The search covers 13 crystals that contain oxygen, and ends when a candidate with a minimum direct gap of 2.6 eV, within 0.1 eV, is found. Each B3LYP calculation is done in the unnamed plane-wave code. Structural relaxation was carried out separately, with PBEsol, before these values were calculated. Each candidate's mean atomic mass is available beforehand and is given in the table.

| candidate | mean atomic mass (u) |
|---|---|
| Ba2Ti3SnO9 (P4/mmm) | 45.4 |
| LaScO3 (Pnma) | 46.4 |
| BaSrTi2O6 (Fm-3m) | 41.7 |
| ZnCdO2 (P3m1) | 52.4 |
| Li2VBiO6 (R3) | 37.0 |
| SrZrAl2O6 (R32) | 32.9 |
| K4ZrCO6 (Imm2) | 29.6 |
| MgGaInO4 (R3m) | 39.0 |
| Zr2SiGeO8 (Cmm2) | 34.3 |
| TiGeO4 (Cmmm) | 30.7 |
| Tl2CuAuO2 (C2/m) | 116.9 |
| GeO2 (I-42d) | 34.9 |
| GaInCdO4 (R3m) | 51.6 |

Among crystals that contain oxygen, a higher mean atomic mass has mostly gone with a smaller minimum direct gap in earlier results. The search uses this to pick the next candidate.

ZnCdO2 is tried first and gives 1.5 eV. The value is below the target. The next candidate has a lower mean atomic mass: GeO2, at 34.9 u, which gives 5.9 eV. A linear estimate from the last two results points to a mean atomic mass of roughly 48.0 u. The closest remaining candidate is LaScO3, at 46.4 u, which gives 6.2 eV. Against expectation, the value for LaScO3 is further from the target, so the mean atomic mass is only part of the picture. As the result is too high, the search moves to a higher mean atomic mass, choosing GaInCdO4 (51.6 u). This gives 2.6 eV. This is the crystal being sought, so the search ends here.